The question is at which biaxial strain in the (0001) plane the volume per atom of TaSe2 (CdI2 type) reaches 19.71 Å³, to within 0.06 Å³. We answer it by calculation with PBE+D3(BJ) in VASP. It is worth stating the constraint explicitly: the only settings available for runs are -4.5, -3, -1.5 and 0 %.

The first run, at 0 %, gives 20.99 Å³. The value so far is too high. Since stretching a crystal usually gives it more volume, the next setting should lie on the side this indicates, and so we take −1.5 %, which gives 20.55 Å³.

Treating the last two runs as lying on a straight line, the target falls at about −4.4 %. At −4.5 %, the nearest available setting, we find 19.70 Å³. That lies within the tolerance of the target, so the search ends here.